The aim is to find, among 14 crystals with the half-Heusler structure, one with an elastic constant C12 of 50.74 GPa, within 5.00 GPa. Candidates are calculated one at a time with MACE-MPA-0 in MACE 0.3.16.

Earlier calculations give the mean nearest-neighbour distance for each candidate, as listed below.

```
candidate  mean nearest-neighbour distance (Å)
KCuO                                     2.565
ScNiSb                                   2.646
MgAlAu                                   2.702
InCuPt                                   2.608
LaPtBi                                   3.008
VMoSi                                    2.518
ZnGaAu                                   2.658
NiReAs                                   2.453
TiNiGe                                   2.453
ScNiBi                                   2.712
LiAlGe                                   2.595
HfNiGe                                   2.536
VRuSi                                    2.494
NbPtSi                                   2.589
```

The choice is guided by earlier results for crystals with the half-Heusler structure: those with a larger mean nearest-neighbour distance mostly have a lower elastic constant C12.

The search begins with VRuSi, which gives 148.60 GPa. MgAlAu follows, as its mean nearest-neighbour distance of 2.702 Å is larger and the last result was too high. The result is 50.82 GPa. That value lies within the tolerance, and the search among crystals ends here after two runs.